The question here is at which strain along [001] under uniaxial stress the band gap of WMoO6 (Cmm2) reaches 1.321 eV, within 0.030 eV, and calculations with PBEsol in CP2K are used to answer it. Only the settings -3, -1.5, 0, +1.5 and +3 % are open to calculation, which means that the value in question has to be located within this fixed set.

The first run, at 0 %, gives 0.954 eV. As the result is too low and one run is not enough to tell the direction, we try -3 % next, which gives 1.327 eV. This meets the target 1.321 eV within the tolerance, which concludes the search after two runs. If one interpolates between the runs, the value of exactly 1.321 eV corresponds to about -2.95 %.